Of 16 crystals of space group P-43m, one with a longitudinal speed of sound of 6.50 km/s, within 0.10 km/s, is sought. Each candidate is calculated in turn with PET-MAD-S 1.6 in UPET.

Values of mean nearest-neighbour distance from earlier calculations are as follows.

```
candidate    mean nearest-neighbour distance (Å)
Al4SbP3                                    2.430
Ga4AsP3                                    2.377
Ti4PdPt3Sn4                                2.668
In4Sb3As                                   2.736
Al4SbAs3                                   2.502
In4SbAs3                                   2.676
InB3As4                                    2.204
Si3Ge5                                     2.413
SiGe7                                      2.430
Zn3As2P4                                   2.430
Ga4AsN3                                    2.055
Li3NbS4                                    2.376
Li4Zn4Sb3P                                 2.585
Cd4SeS3                                    2.563
GaB3P4                                     2.046
Zr4PdPt3Ge4                                2.669
```

Trend for crystals of space group P-43m from earlier results: larger mean nearest-neighbour distance, mostly lower longitudinal speed of sound. The candidates are chosen accordingly.

Starting with Zn3As2P4, the longitudinal speed of sound comes out as 4.77 km/s. Below the target, so the choice moves to a smaller mean nearest-neighbour distance. Ga4AsN3 (2.055 Å) gives 6.44 km/s. This meets the target of 6.50 km/s, so the search ends with this crystal.